# Volume per atom of Mg (hcp) as a function of share of Mg replaced by Al, and where it meets the target

For Mg (hcp), the aim is to find the share of Mg replaced by Al at which the volume per atom becomes 20.521 Å³, within 0.300 Å³. This was done with r2SCAN, using VASP 6.6.1. I should say that runs are possible at 0, 25, 50, 75 and 100 % and at nothing in between.

The first setting tried was 0 %, and it gave 22.428 Å³.

Next comes 25 %, with a result of 20.451 Å³. The reason for this choice is that the first run, at an end of the available settings, gave a value that was too high, which leaves only one side open. This result is close enough to 20.521 Å³, so no further runs are needed. The search took two runs in total.